Target: an in-plane stress of −8.022 GPa within 0.700 GPa for NbRuPb2O6 (P4/mmm). Variable: biaxial strain in the (001) plane. Calculations: PBE, VASP 6.6.1. The admissible settings are -2, -1, +1 and +2 %, and no others.

The first run is at −1 % and gives −3.819 GPa. The value is too high. Given that more stretching needs more tensile stress, the appropriate next setting is −2 %. The run with −2 % gives −8.074 GPa.

This is within the tolerance, and the search ends. Exact value −8.022 GPa: at about −1.99 %, by interpolation between runs.